To identify which of 12 crystals that contain boron had a maximum atomic spin moment of 0.475 μB within 0.070 μB, the candidates were calculated individually with PBE in VASP. Earlier calculations had already provided the density of states near the Fermi level for each candidate, as shown below.

| candidate | structure | DOS within 0.2 eV of the Fermi level (states/eV per atom) |
|---|---|---|
| MnFeB2 | Amm2 | 0.5 |
| MnMoB2 | I4_1md | 0.5 |
| CoBC | P-6m2 | 1.0 |
| Al2CoB6 | R-3m | 0.3 |
| FeCoB | Ima2 | 0.7 |
| MnFeB8 | C2/m | 0.1 |
| MnCoB8 | P2/m | 0.4 |
| FeCo2NiB4 | Pm | 0.3 |
| MnCoNi2B2 | Fmm2 | 0.9 |
| FeNi3B2 | Fmm2 | 0.8 |
| Fe2NiRuB2 | Fmm2 | 0.8 |
| Hf2Co3Pt3B2 | P4mm | 0.6 |

For crystals that contain boron, previous results indicated that the density of states near the Fermi level and the maximum atomic spin moment mostly rose together, those with a higher density of states near the Fermi level having a larger maximum atomic spin moment. This informed the selection.

For FeNi3B2, the first candidate, the calculated maximum atomic spin moment was 1.882 μB. Being too high, the result led to the choice of Al2CoB6, a crystal with a lower density of states near the Fermi level of 0.3 states/eV per atom, which yielded 1.470 μB. The value lay above the target, so the search moved to a lower density of states near the Fermi level. For MnFeB8, with 0.1 states/eV per atom, the calculation gave 0.525 μB. This crystal satisfied the requirement of 0.475 μB, and the search closed after three runs.